### Matching a wanted density of states near the Fermi level within crystals that contain nickel: a computational search

Among 15 crystals that contain nickel, we look for a density of states near the Fermi level of 1.43 states/eV per atom, allowing 0.05 states/eV per atom. Candidates are calculated one after another with PW91 in SIESTA. Before the calculations, the structures were relaxed using PBE. The mean atomic mass is already known for each candidate and is listed below.

\begin{tabular}{lrr}
\hline
candidate & structure & mean atomic mass (u) \\
\hline
MnFeNiPd & Pmmm & 69 \\
NiSi & P2\_13 & 43 \\
V6NiSi & Pm-3 & 49 \\
La2AlGa3Ni2 & Cmmm & 79 \\
TiZnNiCu & P4mm & 59 \\
TiCdNiCu & P4mm & 71 \\
MnGaNiSn & F-43m & 76 \\
LiInCdNi & F-43m & 73 \\
NiRu & R-3m & 80 \\
Ni3Pt & Cu3Au type & 93 \\
NiPt & R-3m & 127 \\
NiRuSi4 & P4/mmm & 45 \\
CoNi2Si6 & I4/mmm & 38 \\
Ni3Au & Fm-3m & 93 \\
Ni3Sn4 & C2/m & 93 \\
\hline
\end{tabular}

Since earlier results for crystals that contain nickel mostly pair a higher mean atomic mass with a higher density of states near the Fermi level, we choose candidates accordingly.

MnGaNiSn comes first, and its density of states near the Fermi level is 0.42 states/eV per atom. The result is below the target. Next is NiPt, with a higher mean atomic mass of 127 u, giving 1.53 states/eV per atom. To bring the value down, the search moves to a lower mean atomic mass and takes Ni3Pt (93 u), which gives 1.56 states/eV per atom. The result for Ni3Pt moved away from the target, against the rule of thumb, so the mean atomic mass is not all that counts. We continue the search. To bring the value down, the search moves to a lower mean atomic mass and takes NiRu (80 u), which gives 1.42 states/eV per atom. This crystal fits the search, and no further candidates need to be checked.